Target: a uniaxial stress of 14.8 GPa (tolerance 3.0 GPa) for C (diamond), adjusted through the strain along [111] under uniaxial stress. Method: PBEsol, Quantum ESPRESSO. Calculations are available only at -2.4, -1.2, +1.2 and +2.4 %.

The first run, at -2.4 %, gives -31.2 GPa. It is known that more stretching needs more tensile stress. As the value so far is too low, the next run used -1.2 % and yielded -15.1 GPa.

A straight line through the last two runs reaches the target at about +1.0 %. The nearest available setting is +1.2 %, which gives 14.0 GPa. The result agrees with the target of 14.8 GPa within the tolerance, so no further runs were made.